PBEsol calculations in VASP 6.6.1 are used to find, among 8 crystals of space group P-43m that contain iodine, one with a Young's modulus of 12.17 GPa. A result within 1.00 GPa counts as a match. Candidates are calculated one by one. The table lists the formation energy of each candidate, taken from earlier calculations.

\begin{tabular}{lr}
\hline
candidate & formation energy (eV/atom) \\
\hline
Cu4I3Br & -0.2939 \\
Na3LiI4 & -1.3336 \\
Cu4IBr3 & -0.3202 \\
CuAg3I4 & -0.3325 \\
Cu4I3Cl & -0.2984 \\
Cu4ICl3 & -0.3673 \\
Cu3AgI4 & -0.2942 \\
NaAg3I4 & -0.5899 \\
\hline
\end{tabular}

Among crystals of space group P-43m that contain iodine, those with a higher formation energy mostly have a higher Young's modulus. The search uses this as a guide.

1. Cu4I3Cl is calculated first. It gives 42.12 GPa.
2. The result is above the target. The next candidate should have a lower formation energy. Na3LiI4, at −1.3336 eV/atom, gives 4.89 GPa.
3. This is too low. A crystal with a higher formation energy is next: NaAg3I4, with −0.5899 eV/atom. It gives 12.12 GPa.

This crystal is the one sought. The search ends.